To find which of 12 crystals that contain gallium reaches a volume per atom of 22.564 Å³ within 0.700 Å³, the candidates are calculated in turn with PBE in VASP 6.6.1.

For all candidates, the mean atomic mass is available before the search begins. The values are as follows.

\begin{tabular}{lrr}
\hline
candidate & structure & mean atomic mass (u) \\
\hline
ScGaSnO5 & P2/m & 39.17 \\
Al3Ga2As3P2 & Imm2 & 50.71 \\
ScGaBN3 & P3m1 & 27.92 \\
Ga3InBi2SbP & Cm & 111.84 \\
Al5Ga2InN8 & P-42m & 31.33 \\
Dy3Mn2Ga3 & Cmcm & 100.82 \\
Zr9Ga14Fe7 & Fm-3m & 72.94 \\
GaIn5P6 & P3m1 & 69.14 \\
AlGaIn8As8P2 & Pm & 83.83 \\
AlGa3Se6 & Cm & 71.00 \\
Ga2InBAs4 & P3m1 & 70.60 \\
AlGaCu2O4 & P2/m & 35.97 \\
\hline
\end{tabular}

The choice of candidates is guided by earlier results for crystals that contain gallium: there, a higher mean atomic mass mostly comes with a larger volume per atom.

The first calculation is for ScGaBN3. Its volume per atom comes out as 10.817 Å³. The last result falls short of the target, so AlGa3Se6 is calculated next, with a higher mean atomic mass of 71.00 u. It gives 25.262 Å³. From the last two points, a straight line predicts a mean atomic mass of roughly 62.95 u. The nearest remaining crystal is GaIn5P6, with 69.14 u. It yields 25.508 Å³. The calculation for GaIn5P6 did not follow the rule of thumb and moved away from the target. This means the mean atomic mass does not account for everything, and further candidates are tried. Since the value is too high, a candidate with a lower mean atomic mass is chosen next. This is Al3Ga2As3P2, whose mean atomic mass is 50.71 u, and its result is 22.466 Å³. That meets the target of 22.564 Å³ within the tolerance, and the search stops after four runs.